Locating the biaxial strain in the (0001) plane at which HfTaSiC (R3m) reaches a set volume per atom

For HfTaSiC (R3m), which biaxial strain in the (0001) plane brings the volume per atom to 14.90 Å³, within 0.02 Å³? Each trial is a PBE calculation in GPAW. The available settings are -1.2, 0, +1.2 and +2.4 %. There are no runs at any other setting.

At +1.2 %, the result is 15.00 Å³.

The value so far is too high. Since stretching a crystal usually gives it more volume, the next setting to try is -1.2 %, on the side that this points to. It gives 14.74 Å³.

Draw a straight line through the last two points: it hits the target near +0.3 %. We take 0 %, the closest setting, and get 14.89 Å³.

That is within the tolerance, so the search stops here.